Our task is to find the share of Pt replaced by Ni that brings the mean nearest-neighbour distance of PdPtSi (Amm2) to 2.404 Å, within 0.004 Å. Each trial is a calculation with PET-OMat-S, run in UPET. Only a fixed set of settings can be run: 0, 33.3, 66.7 and 100 %.

The first run, at 0 %, gives 2.455 Å. The first setting tried was the outermost one available. The value it produced was too high. Only one direction is left open. The next run uses 33.3 % and returns 2.418 Å. We moved in the right direction, but not far enough. So we continue to 100 %, which gives 2.356 Å. The target lies between the results at 33.3 % and at 100 %. So the next run is at 66.7 %, between the two. It gives 2.407 Å. We are now within the tolerance, and the search is complete. The runs can also be interpolated. This gives about 68.7 % as the setting for exactly 2.404 Å.